The aim is to identify, among 10 crystals that contain zirconium, one with a maximum zone-centre phonon frequency without LO shift of 544.5 cm⁻¹ within 10.0 cm⁻¹. The candidates are calculated one after the other with r2SCAN in the unnamed code. From earlier calculations, the bulk modulus is known for each of the candidates. The table below gives these values.

```
candidate                  bulk modulus (GPa)
ZrO2 (I4_1/amd)                         185.8
PbZrO3 (cubic perovskite)               170.6
ZrGeO4 (I4_1/a)                         228.2
ZrTe (NiAs type)                         99.0
Zr2HfNbN4 (P-6m2)                       278.6
ZrCoP2 (P4/nmm)                         169.1
ZrIrP2 (P4/nmm)                         168.1
ZrGeO4 (I-4m2)                          188.8
ZrMo3N4 (P-6m2)                         323.2
ZrMoSi2 (R-3m)                          145.5
```

Among crystals that contain zirconium, earlier results indicate that the maximum zone-centre phonon frequency without LO shift is mostly higher where the bulk modulus is higher. The candidates are selected with this in mind.

The search begins with ZrTe, and its maximum zone-centre phonon frequency without LO shift is found to be 189.9 cm⁻¹.

To raise the result, a crystal with a higher bulk modulus is required, and ZrGeO4 (I4_1/a), with 228.2 GPa, is selected. It gives 794.0 cm⁻¹.

A straight line through the last two points meets the target at a bulk modulus of about 174.8 GPa. The candidate nearest to this among those left is PbZrO3 (170.6 GPa), which gives 546.3 cm⁻¹.

The target of 544.5 cm⁻¹ is met within the tolerance, and the search among the crystals ends here.